Suppose we need CdCN2 (I-42d) with an electron affinity of 3.24 eV, within 0.02 eV. Which thickness of a film with (110) faces achieves this? Calculations with HSE06 in VASP 6.6.1 will tell. The crystal structures used here had previously been relaxed with PBEsol. Calculations are available only at the following settings: 3.4, 6.9, 10.3 and 13.8 Å.

Starting at 6.9 Å, the calculation yields 2.92 eV.

This is too low. With one point we cannot tell which way to go, so a second run is made at 10.3 Å. It gives 3.20 eV.

The direction was right, the distance too short. Going on to 13.8 Å yields 3.25 eV.

Since this result is within the tolerance of the target, no further run is needed.